We want the mean nearest-neighbour distance of AlCoBi2O6 (Pmm2) at 1.9262 Å, within 0.0007 Å, and need the biaxial strain in the (001) plane that gets us there. Method: rev-vdW-DF2, program: VASP 6.6.1. The available settings are limited to -2.4, -1.6, -0.8 and 0 %, and the answer must be sought among these.

Starting point 0 %, result 1.9309 Å. The value so far is too high. Since stretching a crystal usually moves its atoms apart, the next run uses -1.6 %, which gives 1.9241 Å. Drawing a straight line through the last two points puts the target near -1.11 %. So next is -0.8 %: 1.9275 Å. No setting hits the target. -1.6 % and -0.8 % are neighbours and their results bracket 1.9262 Å, yet both miss the tolerance. Best of the two is -0.8 % with 1.9275 Å. Interpolating linearly, the target would be reached at about -1.11 %.